# Setting the maximum zone-centre vibration frequency of Ge (diamond) by varying the share of Ge replaced by Si

At which share of Ge replaced by Si does the maximum zone-centre vibration frequency of Ge (diamond) reach 287 cm⁻¹, within 10 cm⁻¹? Runs with SevenNet-0 in SevenNet answer this. The choice is limited to 0, 12.5, 62.5, 75 and 100 %, since calculations are possible at these settings and at no others.

The search begins at 62.5 %, with a result of 368 cm⁻¹. That lies above the target. To find the direction, a second run is made at 12.5 %, and it gives 293 cm⁻¹. This is within the tolerance. The search is complete after two runs.